**Reaching a target transverse strain in NaLi2H3 (P-3m1) by adjusting the strain along [11-20] under uniaxial stress**

Which strain along [11-20] under uniaxial stress gives NaLi2H3 (P-3m1) a transverse strain of -0.16 %, within 0.03 %? Calculations with MACE-MPA-0, carried out in MACE 0.3.16, settle this. The accessible settings are limited to -2, -1, +1 and +2 %.

The first setting tried is -1 %. It gives 0.16 %. The value so far is too high. It is known that a crystal that is stretched in one direction usually shrinks across it. The next run therefore uses +2 %, which gives -0.33 %. The last two runs define a straight line that meets the target at roughly +1.0 %. The setting +1 % lies closest to this. It gives -0.17 %. This meets the target of -0.16 % within the tolerance. Three runs were needed in total.